# A target effective electron mass among crystals of space group Cm

We have 13 crystals of space group Cm and want one with an effective electron mass of 0.527 mₑ, give or take 0.040 mₑ. The effective electron mass is obtained from rSCAN calculations in VASP, for one candidate after another. The geometries used here come from an earlier relaxation with r2SCAN.

We already have the minimum direct gap for each candidate from previous calculations:

| candidate | minimum direct gap (eV) |
|---|---|
| ScNb2AlO8 | 4.0 |
| ZrSi2GeO8 | 4.8 |
| HfGa4Si2GeO14 | 3.6 |
| HfIn4Si2GeO14 | 3.1 |
| AlGaIn4As6 | 0.4 |
| LuNb2AlO8 | 3.7 |
| HfAl4Si2GeO14 | 4.7 |
| Mg5Se2S3 | 3.5 |
| Zn6Se5S | 1.9 |
| Mg2CdGe3O6 | 1.7 |
| Ba2SrTi3O9 | 2.8 |
| YSc4GaN6 | 0.9 |
| YSc4AlN6 | 0.8 |

Among crystals of space group Cm, a larger minimum direct gap has mostly gone together with a larger effective electron mass in earlier results, and we use this to choose.

Our first choice is ScNb2AlO8. Its effective electron mass is 1.155 mₑ. Too high. The next candidate, Mg2CdGe3O6, has a smaller minimum direct gap (1.7 eV) and gives 0.516 mₑ. That matches 0.527 mₑ within the tolerance, so this crystal is the one sought, found after two runs.